At which strain along [1-100] under uniaxial stress does CsCu3S2 (P-3m1) have a band gap of 1.715 eV, to within 0.006 eV? We address this with PBE calculations in VASP. Runs were possible only at the settings -4.5, -3, -1.5 and 0 %.

Run one is at 0 %, with a result of 1.758 eV.
Since the first setting lies at one end of the range, a result that is too high leaves only one side open. The search moves to −1.5 %. This run gives 1.718 eV.
The result is within the tolerance. No further runs are needed.